Calculations with PBE+D3(BJ), performed in GPAW 26.7.0, are used to locate the biaxial strain in the (010) plane at which HfGeTe4 (Cmc2_1) has a density of 7.466 g/cm³, within 0.009 g/cm³. Within this study, a crystal can be computed at -0.75, 0, +0.75 and +1.5 % only.

Starting at 0 % gives a value of 7.527 g/cm³. It is well established that stretching a crystal usually lowers its density. As the current result was too high, the setting +1.5 % was the sensible next choice, and it returned 7.403 g/cm³. On a linear estimate from the last two runs, the target lies near +0.74 %. The nearest setting on offer is +0.75 %, with a result of 7.465 g/cm³. This meets the target within the tolerance, and three runs were needed in all.